A search was made among 11 crystals of space group R3m for a minimum direct gap of 1.6 eV, within 0.2 eV, with each candidate calculated in turn using HSE03 in VASP. These calculations were performed on structures relaxed in advance with PBEsol. The following table gives the mean atomic mass of each candidate, which was known before the search began.

| candidate | mean atomic mass (u) |
|---|---|
| AlBAs2 | 47 |
| NaHO | 13 |
| GaBN2 | 27 |
| Cd2TeSe | 108 |
| InGaZnO4 | 45 |
| Cd2AsI | 107 |
| ZnSiN2 | 30 |
| Mg2TeSe | 64 |
| Al2Ga5SbAs6 | 70 |
| GaBAs2 | 58 |
| Ga2AsP | 61 |

For crystals of space group R3m, previous results indicated that the mean atomic mass and the minimum direct gap mostly moved in opposite directions, those with a higher mean atomic mass having a smaller minimum direct gap. This informed the selection.

The search began with NaHO, which gave a minimum direct gap of 5.0 eV. As the value exceeded the target, the next candidate was Al2Ga5SbAs6, whose mean atomic mass was higher at 70 u. The result was 0.4 eV. A linear estimate based on the last two results gave a mean atomic mass of about 55 u. The candidate GaBAs2, with 58 u, was closest and resulted in 0.8 eV. A straight line through the last two results put the target at a mean atomic mass of about 34 u. Of the candidates left, ZnSiN2 came nearest, at 30 u, and it gave 1.7 eV. This result identified the crystal that had been sought, after four runs.